### Controlling the volume per atom of Ge3Sn (P3m1) with the share of Ge replaced by Si: a worked exercise

Our target is a volume per atom of 25.52 Å³ for Ge3Sn (P3m1), with a tolerance of 0.06 Å³. The quantity to vary is the share of Ge replaced by Si. Calculations are done with PBEsol in VASP. Only the settings 0, 11.1, 55.6, 88.9 and 100 % are available for the calculations.

At 11.1 %, the calculation gives 25.33 Å³. This is too low. One run alone does not tell us which way to go, so we try 55.6 %. It gives 24.27 Å³. We draw a straight line through the last two results. It meets the target near 3 %. We run at 0 %, the closest setting, and get 25.63 Å³. We cannot hit 25.52 Å³ with any available setting. The two neighbours 0 % and 11.1 % bracket it, but both fall outside the tolerance. The closer one is 0 %, which gives 25.63 Å³. By linear interpolation, the target corresponds to about 4 %.